**Locating the pressure at which H4C9N2O (C2/m) attains a prescribed lattice parameter c**

For H4C9N2O (C2/m), the aim is to find the pressure at which the lattice parameter c comes to 3.793 Å within 0.010 Å. Calculations with HSE06+D3, carried out in VASP, settle the matter. The search is confined to the settings 0, 0.5, 1, 1.5 and 2 GPa, since these are the only ones at which a run can be made.

At 1.5 GPa, the starting point, the result is 3.659 Å.

It is known that pressure usually shortens the lattice parameters. With the current value too low, this fixes the side on which the search must continue, and the run with 1 GPa returned 3.702 Å.

A straight line through the last two runs reaches the target at about -0.06 GPa. The nearest available setting is 0 GPa, which gives 3.823 Å.

Because the target lies between what 0 GPa and 1 GPa give, a run at the intermediate setting 0.5 GPa follows, with the result 3.759 Å.

The search ends without a setting that meets the tolerance. The neighbouring settings 0 GPa and 0.5 GPa give results on either side of 3.793 Å, but neither lies close enough to it. The nearer of the two is 0 GPa, with 3.823 Å, and a straight line between the two results reaches 3.793 Å at about 0.23 GPa.